# Screening crystals with the rock-salt structure for a target transverse speed of sound

LAK calculations in VASP, one candidate at a time, are used to find which of 13 crystals with the rock-salt structure reaches a transverse speed of sound of 3.340 km/s within 0.200 km/s.

Earlier calculations give the volume per atom of each candidate:

```
candidate  volume per atom (Å³)
TiN                         9.8
GaN                         9.6
LiBr                       20.8
LaP                        28.8
NiO                         9.5
ScN                        11.6
TaC                        11.3
MgO                         9.3
TaN                        10.9
ZnO                        10.1
GeTe                       28.5
TiC                        10.4
HfN                        11.8
```

Among crystals with the rock-salt structure, a larger volume per atom has mostly gone with a lower transverse speed of sound in earlier results, and this guides the search. For LiBr, the first candidate, the transverse speed of sound is 2.273 km/s. The result falls short of the target. Next is HfN, with a smaller volume per atom of 11.8 Å³, which yields 3.457 km/s. With this result, the crystal matching 3.340 km/s is found.